Screening crystals that contain ruthenium for a given mean nearest-neighbour distance

Among 13 crystals that contain ruthenium, which one comes to a mean nearest-neighbour distance of 2.19 Å, within 0.02 Å? To find out, SevenNet-l3i5 calculations are run in SevenNet 0.13.0, one crystal at a time. For every candidate the mean atomic mass is known in advance. It is given in the table below.

```
candidate,mean atomic mass (u)
Cr6RhRuN2 (P4/mmm),54.40
Ir3RuO8 (Immm),67.14
Fe2RuSbO6 (R3),43.05
Sr2NbRuO6 (C2/m),46.52
RuWN (R3m),99.64
PdRuSi2 (P2_1),65.91
ZnCoRuGe (F-43m),74.50
VRuCN (P3m1),44.51
KLaNbRuO6 (F-43m),46.80
Ca2RuO4 (I4/mmm),35.03
Al2FeRuO6 (C2/m),30.69
SrCaTiRuO6 (Pmmm),37.26
Ba2Sr2RuMoO8 (Amm2),55.35
```

Earlier results for crystals that contain ruthenium show that those with a higher mean atomic mass mostly have a larger mean nearest-neighbour distance. This guides the choice of the next candidate.

1. Candidate 1 is ZnCoRuGe. The calculation gives 2.56 Å.
2. Too high, so a lower mean atomic mass is wanted next. SrCaTiRuO6, with 37.26 u, gives 2.11 Å.
3. From the last two results, a straight line meets the target at a mean atomic mass of roughly 43.88 u. Among those left, VRuCN is nearest with 44.51 u, and its result is 2.03 Å.
4. For VRuCN the value went the wrong way. This shows that mean atomic mass is only a rough guide, and the search continues. Since the value lies below the target, we take PdRuSi2, whose mean atomic mass is higher at 65.91 u. Its result is 2.47 Å.
5. Through the last two results a straight line suggests a mean atomic mass near 52.29 u. Cr6RhRuN2, at 54.40 u, is the nearest of the remaining candidates and gives 2.06 Å.
6. The linear estimate from the last two results is a mean atomic mass of about 58.05 u. The closest remaining candidate is Ba2Sr2RuMoO8 (55.35 u). It gives 2.20 Å.

Since this lies within the tolerance, the search ends with this crystal.